## Dependence of the Fermi velocity of Pt2Si (I4/mmm) on strain along [110] under uniaxial stress

We sought the strain along [110] under uniaxial stress at which the Fermi velocity of Pt2Si (I4/mmm) reaches 10.53 ×10⁵ m/s within 0.10 ×10⁵ m/s, using r2SCAN calculations in the unnamed code. Calculations are available only at the following settings: -2, -1, 0, +1 and +2 %.

The first run, at 0 %, gives 11.14 ×10⁵ m/s.
This is too high, and since the direction of change is not yet known, a second run was made at -1 %. It gives 11.50 ×10⁵ m/s.
From a linear estimate based on the last two runs, the target should be reached near +1.7 %. The run at +2 %, the nearest available setting, gives 9.01 ×10⁵ m/s.
The results at 0 % and +2 % bracket the target. A run at the intermediate setting +1 % gives 10.57 ×10⁵ m/s.
The result is within the tolerance, so no further runs were required.